### Search over share of Pb replaced by Ge for the target lattice parameter a of Pb4Te2SeS (Pmm2)

The task is to determine the share of Pb replaced by Ge that brings the lattice parameter a of Pb4Te2SeS (Pmm2) to 4.38 Å within 0.02 Å. All runs use SevenNet-l3i5 in SevenNet 0.13.0. Only the settings 0, 25, 50, 75 and 100 % can be run.

The first run, at 100 %, gives 4.01 Å. First run at an extreme setting: value too low. Remaining settings are all on one side. Next run: 75 %, result 4.14 Å.

A straight line through the last two runs reaches the target at about 29 %. The nearest available setting is 25 %, which gives 4.38 Å. The result meets the target of 4.38 Å within tolerance. The search ends after three runs.